Among 9 crystals of three elements, one is sought whose minimum optical phonon frequency equals 103 cm⁻¹, to within 6 cm⁻¹. Candidates are calculated one after another with PBE, using CP2K. The table below lists the bulk modulus of every candidate, taken from earlier calculations.

| candidate | structure | bulk modulus (GPa) |
|---|---|---|
| NiRuGe2 | P2_1 | 148.3 |
| AlCoCu | Pmmm | 123.1 |
| ZrZn2Al | P4/mmm | 98.8 |
| WSnO4 | P4/mmm | 208.2 |
| CoPtSi | half-Heusler | 199.6 |
| AlOs2Mo | Heusler | 282.4 |
| HfZnO3 | R3c | 167.6 |
| AlNi2W | Heusler | 212.9 |
| ZrTiN2 | P4/mmm | 258.0 |

The choice of candidates rests on earlier findings for crystals of three elements, according to which their bulk moduli and minimum optical phonon frequencies mostly increase together.

The first calculation concerns ZrZn2Al and yields a minimum optical phonon frequency of 70 cm⁻¹. Because this value is below the target, the next calculation concerns AlCoCu, whose bulk modulus is higher, at 123.1 GPa. It returns 108 cm⁻¹. Accordingly, this is the crystal sought, and no further candidates need to be examined.